Picking one of the crystals that contain cadmium to match a mean nearest-neighbour distance

Target: mean nearest-neighbour distance equal to 2.496 Å within 0.030 Å, among 9 crystals that contain cadmium. Method MACE-MPA-0, code MACE, one candidate per run.

The table lists the candidates and their mean atomic mass, which is known in advance.

| candidate | structure | mean atomic mass (u) |
|---|---|---|
| Cd2SeS | Pmn2_1 | 84.0 |
| Cd4Te3Se | P3m1 | 113.9 |
| AlCd2AgS4 | Pmn2_1 | 61.0 |
| Zn4Cd2Te2SeS3 | Cm | 76.4 |
| HgCdTe2 | P-4m2 | 142.1 |
| CdZnS2 | Cm | 60.5 |
| CdTiO3 | I4/mcm | 41.7 |
| CdPt3O6 | Cmmm | 79.4 |
| In2CdGeSb4 | I-42m | 112.7 |

In crystals that contain cadmium, the mean atomic mass and mean nearest-neighbour distance have mostly moved together in earlier results: a higher mean atomic mass, a larger mean nearest-neighbour distance. That is used to pick the next candidate. The first run, for CdZnS2, gives 2.412 Å. That is below target. Next is Zn4Cd2Te2SeS3, with a higher mean atomic mass of 76.4 u. Result: 2.484 Å. That is close enough to 2.496 Å to be within the tolerance, so this crystal is the one sought.